The task is to find the strain along [0001] under uniaxial stress at which MoP (WC type) has a mean nearest-neighbour distance of 2.4290 Å, to within 0.0007 Å. Calculations with AM05, performed in VASP, provide the answer. Each run must use one of the following settings: -0.8, 0, +0.8 and +1.6 %.

At +0.8 %, the calculation yields 2.4378 Å.

It is known that stretching a crystal usually moves its atoms apart. With the present value too high, the search therefore continues with -0.8 %, and the result is 2.4287 Å. This agrees with the target of 2.4290 Å within the tolerance, which concludes the search after two runs.